Searching films with (11-20) faces for a target ionisation energy

Which of 9 films with (11-20) faces has an ionisation energy of 10.140 eV, within 0.040 eV? We calculate the ionisation energy for one candidate at a time, with r2SCAN in VASP.

Past calculations have worked out the band gap for each of these crystals. The table below collects them.

| candidate | crystal structure | film | band gap (eV) |
|---|---|---|---|
| Al2CO(11-20) | P-6m2 | 6.9 Å | 2.711 |
| GaInF6(11-20) | R-3 | 10.3 Å | 4.138 |
| Zn3Te2Se(11-20) | P3m1 | 8.5 Å | 2.215 |
| GeSnSeS(11-20) | R3m | 6.0 Å | 0.942 |
| Al2PN(11-20) | R3m | 5.2 Å | 1.226 |
| MgZnCd3Te5(11-20) | R3m | 6.8 Å | 2.123 |
| MgZn4S5(11-20) | R3m | 5.8 Å | 3.254 |
| Cd4Te2SeS(11-20) | R3m | 6.6 Å | 1.876 |
| ZnAlAsSe(11-20) | R3m | 6.0 Å | 1.355 |

A rule of thumb guides the next pick. In earlier results for films with (11-20) faces, those with a larger band gap mostly have a higher ionisation energy.

1. First up is MgZn4S5(11-20), with an ionisation energy of 6.345 eV.
2. To bring the value up, we need a larger band gap. GaInF6(11-20) has 4.138 eV and gives 10.138 eV.

That is close enough to 10.140 eV. The search among the crystals ends here.